Question: at which number of layers does the minimum direct gap of SiS2 (P4_2/nmc) reach 2.09 eV, within 0.01 eV? Answered with LDA (VWN) calculations in FLEUR. The crystal structures had been relaxed with r2SCAN+D3(BJ) before these calculations. The available settings are 1, 2, 3 and 4 layers, and no runs can be made at other values.

Initial setting 2 layers gives 1.89 eV. Too low. One run does not show which way to go, so a second run is made at 1 layer: 2.09 eV. This is within the tolerance, so the search ends.